Here we search 9 crystals that contain tin for one with an effective electron mass of 0.481 mₑ, with a tolerance of 0.010 mₑ. Each step is an r2SCAN+rVV10 calculation in VASP 6.6.1 for a single candidate. The structures used here were relaxed beforehand with rev-vdW-DF2, another method.

The table below lists the band gap of each candidate, taken from earlier calculations.

```
candidate,structure,band gap (eV)
Ge4SnTe4S,R3m,0.672
Ge3SnSe3S,R3m,0.370
Sn2BiSb3Te8,Pm,0.298
HfSnS4,P-3m1,1.271
GeSnS2,P1,1.063
SnBiSbTe4,P2_1/m,0.386
SrSnO2,P4mm,1.260
MgSn3O4,P4mm,1.298
GeSnO2,P4mm,0.868
```

Earlier results for crystals that contain tin show that those with a larger band gap mostly have a larger effective electron mass. We can use this to guide our choice. First up is SnBiSbTe4, for which we obtain 0.126 mₑ. The result is below the target. Following the rule of thumb, we move to a larger band gap and choose HfSnS4 (1.271 eV), which gives 0.457 mₑ. To bring the value up toward the target, we try MgSn3O4, with a larger band gap of 1.298 eV. The result is 0.477 mₑ. We are now close enough to the target of 0.481 mₑ, and this crystal is the one we wanted.